Tuning the volume per atom of GeSnC14 (P-4m2) by biaxial strain in the (001) plane

We search for the biaxial strain in the (001) plane that brings the volume per atom of GeSnC14 (P-4m2) to 7.642 Å³, with a tolerance of 0.010 Å³. Each run uses RPBE+D3 in VASP. The choice of settings is limited to -1, -0.5, 0, +0.5 and +1 %.

At 0 %, the first calculation yields 7.704 Å³. The value so far is too high. Since stretching a crystal usually gives it more volume, the next run uses −0.5 %. It gives 7.645 Å³. This falls within the tolerance. The search is complete after two runs.